This search looked among 11 crystals of three elements for one with a density of 5.388 g/cm³, within 0.200 g/cm³. Candidates were calculated one after another using PBE in the unnamed plane-wave code. The following table lists the mean atomic mass of each candidate, which was known before any calculation.

| candidate | structure | mean atomic mass (u) |
|---|---|---|
| ZnBe2Se3 | P4/mmm | 53 |
| ZrHf2Ge3 | P4/mmm | 111 |
| Ba2SnC6 | P4/mmm | 52 |
| Na2BrF | P4/mmm | 36 |
| B2SbI3 | P4/mmm | 87 |
| Mg2Cd3Te5 | R3m | 102 |
| Hf3MoSi | Pmmm | 132 |
| BaHfH6 | Amm2 | 40 |
| BiSb2Se | P6/mmm | 133 |
| Ca2PbB | P-6m2 | 75 |
| Sn2SeS3 | I4/mmm | 69 |

Earlier results for crystals of three elements showed that those with a higher mean atomic mass mostly had a higher density. This guided the choice of candidates.

The search started from Hf3MoSi, which gave 7.511 g/cm³. This was too high, so a crystal with a lower mean atomic mass came next: B2SbI3, with a mean atomic mass of 87 u. It gave 3.895 g/cm³. A linear estimate from the last two results placed the target near a mean atomic mass of 106 u. The closest remaining candidate was Mg2Cd3Te5, at 102 u, which gave 4.785 g/cm³. The straight line through the two latest results met the target at a mean atomic mass of about 112 u, and ZrHf2Ge3, at 111 u, was the nearest candidate left. It gave 5.370 g/cm³. This crystal met the target of 5.388 g/cm³ and was therefore the one sought.